This search goes through 15 films with (010) faces, calculating one ionisation energy at a time with PBEsol in VASP, until one comes within 0.10 eV of 4.61 eV.

The band gap of each candidate is known from earlier calculations and is listed below.

```
candidate,crystal structure,film,band gap (eV)
ZrHfO4(010),–,"7 Å, O at the surface",3.5
GaIn3P4(010),Cm,4.1 Å,1.9
Ga3AsP2(010),Cm,11.7 Å,0.9
MgCdSnO4(010),–,"10 Å, Mg at the surface",1.4
Mg2SnO4(010),Pbam,14.7 Å,3.0
Zn4CdTeSe4(010),Imm2,8.2 Å,1.1
La2MgTiO6(010),P2_1/c,8.4 Å,3.0
Sc2GaN3(010),Immm,4.5 Å,1.3
LiGaS2(010),Pna2_1,15.8 Å,2.9
GaIn2SbAs2(010),Imm2,12.9 Å,0.5
Sc3In2N5(010),Immm,6.8 Å,1.2
Ga5As3P2(010),Cm,5.9 Å,0.2
TiO2(010),P2_1/c,9.7 Å,2.0
Mg3ZnO4(010),C2/m,7.5 Å,1.3
Mg4CdO5(010),Immm,4.4 Å,2.2
```

In earlier results for films with (010) faces, the band gap and the ionisation energy mostly rise together, so a larger band gap points to a higher ionisation energy. This guides the choice.

First, we calculate Zn4CdTeSe4(010). The result is 5.02 eV. The value lies above the target. We therefore choose a crystal with a smaller band gap, namely GaIn2SbAs2(010) (0.5 eV), which gives 4.57 eV. The search ends here, as this crystal matches what we were looking for.